### Matching a target phonon-limited hole mobility at 300 K along the stress in Sc2InN3 (I4/mmm) by varying the strain along [001] under uniaxial stress

This search looks for the strain along [001] under uniaxial stress that brings the phonon-limited hole mobility at 300 K along the stress of Sc2InN3 (I4/mmm) to 5.8 cm²/(V s), with a tolerance of 0.8 cm²/(V s), using PBEsol calculations run in Quantum ESPRESSO 7.5. For the mobility, the bands were fitted to HSE06 in VASP, and the electron–phonon couplings come from a GGA in Quantum ESPRESSO. The calculations are restricted to the following settings: -2.4, -1.2, 0, +1.2 and +2.4 %.

The first run, at 0 %, gives 2.3 cm²/(V s). That result is too low. To see which direction raises it, a second run is made at +2.4 %, giving 0.5 cm²/(V s). The result went in the wrong direction, so we try -2.4 % on the opposite side, which yields 16.0 cm²/(V s). Since the results at -2.4 % and 0 % bracket the target, we try -1.2 %, which lies in between, and obtain 6.1 cm²/(V s). This lies within the tolerance, which completes the search.